Which of the crystals that contain phosphorus has the wanted effective electron mass

Which of these 11 crystals that contain phosphorus reaches an effective electron mass of 0.333 mₑ, to within 0.040 mₑ? Candidates were calculated one by one, PBEsol in VASP 6.6.1. Earlier calculations give the following band gaps for the candidates:

<table>
<tr><th>candidate</th><th>structure</th><th>band gap (eV)</th></tr>
<tr><td>Sc2AlGaP4</td><td>P3m1</td><td>1.29</td></tr>
<tr><td>AlGaIn4As3P3</td><td>Cm</td><td>0.31</td></tr>
<tr><td>GaIn4P5</td><td>I-4</td><td>0.76</td></tr>
<tr><td>Zn4AsPH2O10</td><td>P1</td><td>2.78</td></tr>
<tr><td>Ga4As3P</td><td>Amm2</td><td>0.70</td></tr>
<tr><td>KNiPS4</td><td>P4_2/mnm</td><td>0.89</td></tr>
<tr><td>Al2In3As2P3</td><td>Cm</td><td>0.89</td></tr>
<tr><td>Ga3As2P</td><td>Cc</td><td>0.87</td></tr>
<tr><td>AlGa3In2AsP5</td><td>Cm</td><td>0.99</td></tr>
<tr><td>Ga3InP4</td><td>R3m</td><td>1.01</td></tr>
<tr><td>Ga4As3P</td><td>P3m1</td><td>0.63</td></tr>
</table>

The choice is guided by earlier results for crystals that contain phosphorus, where a larger band gap mostly came with a larger effective electron mass.

I started with Ga4As3P (Amm2). Result: 0.047 mₑ. Below target, so the next candidate has a larger band gap: Ga3InP4 at 1.01 eV. It gives 0.116 mₑ. Too low, so next a crystal with a larger band gap: Sc2AlGaP4 (1.29 eV), which gives 1.569 mₑ. Nothing found. Going by the data collected and the rule the search follows, the window for band gap is 1.01 eV to 1.29 eV, and no remaining candidate sits inside it. The nearest value came from Ga3InP4: 0.116 mₑ.